# Matching a set maximum gap near the Fermi level within a group of point defects in crystals that contain bromine

A maximum gap near the Fermi level of 2.58 eV, within 0.07 eV, is sought among 9 point defects in crystals that contain bromine. Candidates are calculated one after another with r2SCAN+D3(BJ) in VASP. For each candidate, the distance to the site's neighbours was calculated earlier. These values appear below.

| candidate | crystal structure | defect | mean distance to neighbours (Å) |
|---|---|---|---|
| BiSBr | Pnma | Se-doped, cell of 24 atoms | 2.929 |
| NbBr4 | C2/m | 4.17% Te | 2.696 |
| BiBr3 | C2/m | Si-doped, cell of 32 atoms | 2.574 |
| InBrO | Pmmn | 12.5% S | 2.576 |
| SbBr3 | R-3 | Sn-doped, cell of 32 atoms | 2.811 |
| Bi2BrClO2 | P4mm | Hf-doped, cell of 24 atoms | 2.077 |
| BeBr2 | Ibam | 5% Se | 2.202 |
| BrF3 | Cmc2_1 | 12.5% Te | 1.863 |
| H6C6Br3N | P2_1/m | S-doped, cell of 32 atoms | 1.697 |

For point defects in crystals that contain bromine, earlier results link a larger distance to the site's neighbours with a smaller maximum gap near the Fermi level in most cases. The choice of the next candidate followed this rule.

NbBr4 with 4.17% Te is calculated first. Its maximum gap near the Fermi level comes out as 0.48 eV.

The value is too low. The search moves to a smaller distance to the site's neighbours. BrF3 with 12.5% Te, with 1.863 Å, gives 2.59 eV.

The crystal meets the condition. The search took two runs.